Picking a crystal by its band gap among crystals of space group P-43m

Take 15 crystals of space group P-43m. We're looking for a band gap of 3.62 eV, to within 0.10 eV. We compute one candidate at a time, with PBE in Elk. Before these runs, the structures had already been relaxed, using PBEsol. What we know going in is the mean atomic mass of every candidate:

```
candidate,mean atomic mass (u)
Tl4SnS4,118.3
TaCu3Se4,85.9
Na3LuCdSe4,74.7
AlB3N4,14.4
Sc3AlN4,27.2
Al4AsP3,34.5
SiGe7,67.1
Ge4SnPb3,128.9
Ge7C,65.1
LiGaF4,25.4
Si5C3,22.1
Ta3SiGe4,107.7
Ge7Sn,78.4
Si3Ge4Sn,61.7
AlGa3P4,45.0
```

Earlier results on crystals of space group P-43m tell us something. Mean atomic masses and band gaps mostly move in opposite directions there. A higher mean atomic mass points to a smaller band gap. That guides the search.

We start with Tl4SnS4. Its band gap comes out at 1.06 eV.

Below target. Next is Si3Ge4Sn, whose mean atomic mass is lower, at 61.7 u. We get 0.27 eV.

With Si3Ge4Sn we drifted away from the target. So there's more to it than the mean atomic mass. Let's continue. Since the value is below the target, I choose AlB3N4, whose mean atomic mass is lower at 14.4 u. Its result is 3.60 eV.

Good. This is the crystal we wanted.